Here the aim is to adjust the biaxial strain in the (001) plane until the strain normal to the plane of HfCo2MoSi2 (Pmc2_1) comes within 0.1 % of 0.6 %. Each run is a calculation with PET-MAD-S 1.6 in UPET 0.3.1. Only the settings -1.5, -0.75, +0.75 and +1.5 % are available for the calculations.

At +1.5 %, the calculated value is -1.2 %.

Our result is too low, and we use what is known to decide the next step. As a crystal that is stretched in a plane usually gets thinner across it, the appropriate setting is -0.75 %. With it we obtain 0.6 %. Since this value is close enough to the target of 0.6 %, the search is complete. It took two runs.